# Matching a target Young's modulus within crystals of space group Pmm2 that contain phosphorus

Using PET-OMAD-S in UPET, I calculate the Young's modulus of one candidate at a time, looking among 12 crystals of space group Pmm2 that contain phosphorus for a value of 67.0 GPa within 1.0 GPa. Earlier calculations give the mean nearest-neighbour distance of each candidate:

| candidate | mean nearest-neighbour distance (Å) |
|---|---|
| AlGa3SbP3 | 2.4030 |
| Al3InAs3P | 2.4319 |
| Al4BiSbP2 | 2.4796 |
| AlInSbP | 2.5169 |
| Ga3InSbP3 | 2.4238 |
| Al4As3P | 2.4158 |
| AlTlAsP | 2.4661 |
| GaSb3As3P | 2.5837 |
| Ga4SbAs2P | 2.4284 |
| Al7GaAs4P4 | 2.3971 |
| Al3Ga3P5N | 2.2761 |
| AlIn3Sb3P | 2.6728 |

For crystals of space group Pmm2 that contain phosphorus, earlier results show mean nearest-neighbour distance and Young's modulus mostly moving in opposite directions: a larger mean nearest-neighbour distance usually means a lower Young's modulus. I pick candidates accordingly. Starting with AlIn3Sb3P, I obtain 58.8 GPa. That is too low, so I turn to a crystal with a smaller mean nearest-neighbour distance: GaSb3As3P, at 2.5837 Å. It gives 67.6 GPa. It matches the target of 67.0 GPa, and I stop after two runs.